Which of 11 crystals that contain boron has a refractive index of 1.56, within 0.06? To find out, we run PBE calculations in Quantum ESPRESSO 7.5, one candidate per run. The table below lists the minimum direct gap of each candidate, known from earlier calculations.

| candidate | structure | minimum direct gap (eV) |
|---|---|---|
| NaMgBO3 | C2/c | 3.63 |
| B2TeS2 | I4_1md | 1.81 |
| B3PN2 | I-4m2 | 1.66 |
| BP | wurtzite | 2.74 |
| Al3BN4 | P-43m | 3.36 |
| InBO3 | R-3c | 3.10 |
| Na4B2O5 | C2/c | 3.68 |
| BP | zinc blende | 3.40 |
| LiBC | P6_3/mmc | 1.37 |
| AlBN2 | P-4m2 | 3.08 |
| NaBF4 | Cmcm | 7.98 |

So for crystals that contain boron, earlier results say the minimum direct gap and the refractive index mostly move in opposite directions. A larger minimum direct gap tends to mean a lower refractive index, and we pick on that basis.

The first candidate is AlBN2, and it gives 2.20. The value is too high. A crystal with a larger minimum direct gap is taken next, Na4B2O5 (3.68 eV), and gives 1.56. This is the crystal that meets 1.56, and we stop.